The question is at which share of N replaced by C the density of states near the Fermi level of ZrN (rock salt) reaches 0.280 states/eV per atom, within 0.009 states/eV per atom. Calculations with PBE in Quantum ESPRESSO answer it. Runs are available only at 0, 33.3, 66.7 and 100 %.

Run one is at 0 % and gives 0.334 states/eV per atom. The starting setting was the most extreme one available. Its value exceeded the target. Settings on the far side do not exist, so the search moved the other way. With 66.7 %, the value is 0.212 states/eV per atom. The last two runs, joined by a straight line, point to about 30 %. The next run is at 33.3 %, the nearest setting. It gives 0.284 states/eV per atom. This is within the tolerance of the target, so the search stops.